**Which pressure gives VZn4N4 (P-43m) the density we want**

At what pressure does the density of VZn4N4 (P-43m) come to 6.094 g/cm³ (within 0.020 g/cm³)? To find out, we ran PBEsol calculations in VASP. Runs can only be done at the following settings: 0, 2.5, 5 and 10 GPa.

Our first run is at 0 GPa, with a result of 5.914 g/cm³. The value so far is too low. Since pressure raises the density, the next setting to try is 2.5 GPa, and it gives 5.999 g/cm³.

Drawing a straight line through the last two results puts the target near 5.3 GPa. We run the closest setting, 5 GPa, and get 6.080 g/cm³. The target of 6.094 g/cm³ is met within the tolerance, and the search ends here.

The table below collects every run from this page, in the order they were made.

```
pressure (GPa),density (g/cm³)
0,5.914
2.5,5.999
5,6.080
```